What biaxial strain in the (001) plane brings the mean nearest-neighbour distance of Sn2Bi2O7 (Fd-3m) to 2.1560 Å? We accept anything within 0.0020 Å and find it with PBEsol calculations in VASP 6.6.1. The settings we can run are 0, +1.5, +3 and +4.5 %, and those are the only ones available to us.

A first run at 0 % gives 2.1355 Å. The result is too low. It helps to recall that stretching a crystal usually moves its atoms apart. Following that, we try +3 %, which gives 2.1571 Å. That is within the tolerance, and the search stops after two runs.